## Setting the biaxial strain in the (0001) plane for a target band gap in AlN (wurtzite)

We look for the biaxial strain in the (0001) plane that gives AlN (wurtzite) a band gap of 6.9 eV, within 0.1 eV, using GLLB-SC calculations in GPAW. The structures themselves come from an earlier relaxation with PBEsol. The available runs cover -2, -1, 0, +1 and +2 % and nothing in between.

The first run, at 0 %, gives 6.5 eV. This falls short of the target, but with only one result the direction is unclear. A second run at -1 % gives 6.7 eV. The last two results, joined by a straight line, suggest about -2.0 %. At -2 %, the nearest setting on offer, the value is 6.9 eV. This result falls inside the tolerance, and the search stops here.